We looked for a crystal with an ionisation energy of 4.56 eV, within 0.03 eV, among 11 films that contain lead. Each candidate was calculated in turn with LDA in SIESTA. For each candidate, the mean nearest-neighbour distance was available from previous calculations, as the table shows.

\begin{tabular}{lrrr}
\hline
candidate & crystal structure & film & mean nearest-neighbour distance (Å) \\
\hline
SrPbTe2(110) & – & 9 Å, Pb at the surface & 3.115 \\
Pb2TeSe(010) & – & 8 Å, Se at the surface & 3.013 \\
CaPbTeSe(11-20) & – & 9 Å, Se at the surface & 2.924 \\
Ge2PbTe3(11-20) & – & 13 Å, Pb at the surface & 2.892 \\
PbS(001) & rock salt & 5.9 Å & 2.680 \\
SnPb2TeSe2(110) & I4/mmm & 9.2 Å & 2.981 \\
CaPbTeS(11-20) & – & 9 Å, S at the surface & 2.828 \\
Pb2TeS(010) & – & 8 Å, S at the surface & 2.947 \\
PbTe(010) & – & 8 Å, Te at the surface & 3.077 \\
SnPbTeSe(100) & P4/nmm & 4.4 Å & 2.884 \\
CaPbTe2(11-20) & – & 9 Å, Te at the surface & 3.037 \\
\hline
\end{tabular}

Earlier results for films that contain lead had shown that those with a larger mean nearest-neighbour distance mostly had a higher ionisation energy, and this guided the choice.

A first calculation, for CaPbTeSe(11-20), gave an ionisation energy of 4.71 eV. Too high a value led to SnPbTeSe(100), whose mean nearest-neighbour distance of 2.884 Å was smaller. The calculation gave 4.78 eV. The calculation for SnPbTeSe(100) went against the rule of thumb and led away from the target. Evidently more than the mean nearest-neighbour distance mattered. The search went on. As the value was above the target, CaPbTeS(11-20) was calculated next, having a smaller mean nearest-neighbour distance, 2.828 Å. It gave 4.66 eV. The result exceeded the target, and a candidate with a smaller mean nearest-neighbour distance was chosen, PbS(001) at 2.680 Å. This gave 4.56 eV. This crystal matched the target, and the search was complete after four runs.